**Search over biaxial strain in the (0001) plane for a chosen volume per atom of Co3NiSi4 (R3)**

The task is to find the biaxial strain in the (0001) plane at which the volume per atom of Co3NiSi4 (R3) reaches 10.52 Å³, within 0.02 Å³. Each run is a PET-OMAD-S calculation in UPET. Runs are available only at the following settings: -3, -2, -1 and 0 %.

Starting at 0 %, the run returns 10.65 Å³.

-1 % is chosen next because the value is too high and stretching a crystal usually gives it more volume. The calculation returns 10.52 Å³. The result matches the target 10.52 Å³ within the tolerance, so no further runs are needed.